Question: which of 15 films with (0001) faces has a work function of 4.0 eV, within 0.1 eV? The work function is calculated with PBE in SIESTA 5.4.2, one candidate at a time.

The table below gives the mean nearest-neighbour distance of every candidate. These values come from earlier calculations.

| candidate | crystal structure | film | mean nearest-neighbour distance (Å) |
|---|---|---|---|
| Zr3Hf(0001) | P6_3/mmc | 7.6 Å | 3.098 |
| AlGa2Pt2(0001) | – | 10 Å, Al at the surface | 2.596 |
| BiSb3(0001) | – | 15 Å, Bi at the surface | 2.971 |
| Sn3Br(0001) | – | 12 Å, H-capped, Br at the surface | 2.706 |
| ScCd3(0001) | – | 7 Å, Cd at the surface | 3.081 |
| Sc2Se2O(0001) | – | 7 Å, Se at the surface | 2.425 |
| Lu(0001) | hcp | 13.7 Å | 3.363 |
| Al(0001) | P6_3/mmc | 11.8 Å | 2.834 |
| CuAu2(0001) | P-3m1 | 6.7 Å | 2.691 |
| TiAg(0001) | – | 9 Å, Ag at the surface | 2.825 |
| Ga2InPt2(0001) | – | 10 Å, In at the surface | 2.616 |
| Zr3N2(0001) | R-3c | 10.4 Å | 2.186 |
| TiNb(0001) | – | 9 Å, Nb at the surface | 2.913 |
| Re(0001) | P6_3/mmc | 11.2 Å | 2.692 |
| Ti(0001) | – | 9 Å, Ti at the surface | 2.748 |

For films with (0001) faces, earlier results indicate that the work function is mostly smaller where the mean nearest-neighbour distance is larger. The search uses this to decide which candidate to try. Starting with Ga2InPt2(0001) gives a work function of 3.6 eV. Too low, so the search moves to a smaller mean nearest-neighbour distance. AlGa2Pt2(0001) has 2.596 Å and gives 4.0 eV. This is the one that was looked for, with the target of 4.0 eV met.